# Adjusting share of Ga replaced by Al to reach a target formation energy in Ga2BiSb (I-42d)

The aim is to find the share of Ga replaced by Al that brings the formation energy of Ga2BiSb (I-42d) to −0.0811 eV/atom, within a tolerance of 0.0010 eV/atom. The calculations are carried out with PBE in GPAW. Calculations could be carried out only at the following settings: 0, 25, 50, 75 and 100 %.

At 75 %, the result was −0.0664 eV/atom.
As the value is too high and the direction is not yet known, a second point was calculated at 25 %. The result was −0.0808 eV/atom.
The result agrees with the target of −0.0811 eV/atom within the tolerance, so no further runs are needed. The search took two runs.